The aim here is to find the pressure at which GeSnO4 (P321) has a volume per atom of 20.38 Å³, to within 0.05 Å³. The runs were done with PBEsol in VASP. Bear in mind that we can only look at 0, 0.5, 1 and 2 GPa, since those are the settings for which runs can be done here.

At 0.5 GPa, the starting point, the result is 20.07 Å³. The value so far is too low. Since pressure lowers the volume per atom, the next setting to try is 0 GPa, which gives 20.36 Å³. This is within the tolerance of the target, so the search stops here after two runs.